Goal: a band gap of 3.56 eV for SnO2 (I4_1/amd), within 0.04 eV, by choosing the biaxial strain in the (100) plane. Method: HSE06@PBE, run in GPAW. The atomic positions and cells had already been relaxed with PBEsol. Only the settings -4.5, -3, -1.5 and 0 % are open to us.

We begin at -3 %. The result is 3.65 eV. We are above the target. To learn the direction, a second run is needed. At 0 % it gives 3.25 eV. Between -3 % and 0 % the value crosses the target. So we choose -1.5 % next, which gives 3.45 eV. No available setting meets the target of 3.56 eV. The neighbours -3 % and -1.5 % bracket it. Both results miss by more than the tolerance. The nearer one is -3 %, at 3.65 eV. Between the two, a straight line crosses the target near -2.3 %.